**Finding the biaxial strain in the (001) plane that gives CdHg2Te3 (Imm2) the wanted mean nearest-neighbour distance**

Task: find the biaxial strain in the (001) plane at which the mean nearest-neighbour distance of CdHg2Te3 (Imm2) reaches 2.809 Å, within 0.001 Å. Each trial is a PBEsol calculation in VASP. The settings that can be run are -2.4, -1.2, 0, +1.2 and +2.4 %, and nothing in between.

The search begins at 0 %, which gives 2.816 Å.
So far the result is too high, and it is known that stretching a crystal usually moves its atoms apart. The search therefore continues with −2.4 % and obtains 2.802 Å.
The last two runs, joined by a straight line, point to about −1.2 %. At −1.2 %, the nearest setting available, the result is 2.809 Å.
That is close enough to 2.809 Å to lie within the tolerance, so the search stops after three runs.